**Selecting among crystals that contain carbon by density**

Goal: a density of 5.5 g/cm³, within 0.3 g/cm³, among 11 crystals that contain carbon. Candidates are calculated singly with PBE in the unnamed code. The mean atomic mass of each candidate is already known and is listed below.

\begin{tabular}{lrr}
\hline
candidate & structure & mean atomic mass (u) \\
\hline
NbV3C4 & Pm-3m & 37 \\
ZrTa3C4 & P2\_1/m & 85 \\
ZrHf3CN3 & Amm2 & 85 \\
Zr2Nb4C3 & C2/m & 66 \\
SiGe2Sn3C6 & Cm & 50 \\
NiSnC & half-Heusler & 63 \\
TaW3CN3 & P3m1 & 98 \\
Ti3Al2W3C4 & P-3m1 & 66 \\
Ti2HgC2 & P4mm & 64 \\
Sc6Al2CN & Fm-3m & 35 \\
Fe3C2 & Pnma & 38 \\
\hline
\end{tabular}

Earlier results for crystals that contain carbon show that those with a higher mean atomic mass mostly have a higher density. This guides the choice of the next candidate. First comes ZrTa3C4, whose density is 12.2 g/cm³. This is too high, so the next candidate has a lower mean atomic mass: Fe3C2, at 38 u. It gives 7.6 g/cm³. The result is too high. With a lower mean atomic mass of 35 u, Sc6Al2CN is next and gives 3.3 g/cm³. Below the target: the next choice is NbV3C4, with a higher mean atomic mass of 37 u, giving 6.3 g/cm³. Outcome of the search: no crystal found. The guiding rule, applied to the data collected, narrows the mean atomic mass of the wanted crystal to the range from 35 u to 37 u. No candidate left untried has a mean atomic mass inside it. Closest so far: NbV3C4, at 6.3 g/cm³.